Question: which of the 8 point defects in crystals that contain oxygen has a change in volume per atom of 5.866 %, within 0.030 %? The change in volume per atom is calculated with SevenNet-l3i5 in SevenNet, one candidate at a time.

The table lists the distance to the site's neighbours of each candidate as obtained in earlier calculations.

```
candidate  crystal structure                      defect  mean distance to neighbours (Å)
SrSiO3                  C2/c   B-doped, cell of 30 atoms                            1.483
SiBi12O20                I23   N-doped, cell of 33 atoms                            2.222
TiNiO3                   R-3                    12.5% Fe                            2.132
RuO2                P4_2/mnm   N-doped, cell of 24 atoms                            1.918
Si2GeSnO8                 Pm                     6.25% N                            1.793
AlInCu2O4               C2/m                    12.5% Cl                            2.516
WO3                     Cmcm  Mo-doped, cell of 32 atoms                            1.940
IrO2                P4_2/mnm   F-doped, cell of 24 atoms                            2.098
```

In earlier results for point defects in crystals that contain oxygen, the change in volume per atom is mostly larger where the distance to the site's neighbours is larger. This is used to select among the candidates. Run 1, N-doped SiBi12O20: 0.767 %. Too low, so a crystal with a larger distance to the site's neighbours is next: AlInCu2O4 with 12.5% Cl, with distance to the site's neighbours 2.516 Å. It gives 5.860 %. This meets the target of 5.866 %, so the search ends with this crystal.